### Effect of biaxial strain in the (0001) plane on the density of HgCdSe2 (R3m)

The question is at which biaxial strain in the (0001) plane the density of HgCdSe2 (R3m) reaches 7.20 g/cm³, within 0.01 g/cm³. We answer it with LDA calculations in SIESTA. Only the settings -3, -2, -1 and 0 % can be used here, so any value in between has to be judged from these runs.

The first run, at 0 %, gives 7.01 g/cm³. The current value is too low, and stretching a crystal usually lowers its density. This points to −2 % as the next setting. The run gives 7.13 g/cm³. A linear estimate from the last two runs puts the target near −3.2 %. We run at −3 %, the closest available setting, and get 7.20 g/cm³. That result is close enough to the target, and the search ends.